Screening crystals that contain germanium for a target effective electron mass

Among 13 crystals that contain germanium, we seek one whose effective electron mass equals 0.250 mₑ within 0.010 mₑ, evaluating the candidates one after another with LDA in CP2K. The calculations start from structures that had already been relaxed with PBE. The candidates and their minimum direct gaps, known from earlier calculations, are listed below.

| candidate | structure | minimum direct gap (eV) |
|---|---|---|
| Ge2SnN4 | R3m | 0.826 |
| MgGeO3 | C2/m | 1.977 |
| GeO2 | Cc | 3.201 |
| Si3Ge3N8 | Pm | 3.347 |
| Ge5Te3SeS | Cm | 0.653 |
| Si2GeSn3N8 | Pm | 1.226 |
| Ge2Sn2Te3S | Cm | 0.514 |
| Zn2SiGeN4 | Pc | 2.717 |
| Si3Ge3N8 | C2 | 2.890 |
| SiGeN2O | Cc | 3.754 |
| Si3GeSn2N8 | Pm | 1.993 |
| Si3Ge3N8 | R3 | 2.983 |
| Ge5Te4S | Cm | 0.669 |

Among crystals that contain germanium, a larger minimum direct gap has mostly gone with a larger effective electron mass in earlier results, which helped direct the search.

For the first candidate, Zn2SiGeN4, the calculation gives 0.262 mₑ. The value exceeds the target, so the next candidate has a smaller minimum direct gap. This is Si3GeSn2N8, with 1.993 eV, and it gives 0.344 mₑ. With Si3GeSn2N8, the result moves away from the target despite the rule of thumb, so the minimum direct gap is not the only factor. The search goes on. With the result too high, the search moves to Si2GeSn3N8, whose minimum direct gap of 1.226 eV is smaller, and obtains 0.255 mₑ. That places it within the tolerance, and the search concludes after three runs.